**Computational search for a given density in crystals with the zinc-blende structure**

Among 11 crystals with the zinc-blende structure, one with a density of 2.30 g/cm³, within 0.10 g/cm³, is sought. The density is calculated for one candidate at a time at the PBE+rVV10L level with VASP 6.6.1. The following table gives the mean atomic mass of each candidate, which is known in advance.

| candidate | mean atomic mass (u) |
|---|---|
| InAs | 95 |
| GaAs | 72 |
| AlAs | 51 |
| NbN | 53 |
| GaP | 50 |
| BN | 12 |
| InSb | 118 |
| MoN | 55 |
| SiGe | 50 |
| SiC | 20 |
| AlP | 29 |

Candidates are selected on the basis that, for crystals with the zinc-blende structure, earlier results mostly link a higher mean atomic mass with a higher density.

The first candidate, InAs, yields a density of 5.40 g/cm³. A lower mean atomic mass is sought next because the value is too high, and AlP, with a mean atomic mass of 29 u, gives 2.32 g/cm³. This crystal is therefore the one sought, and the search was ended after two runs.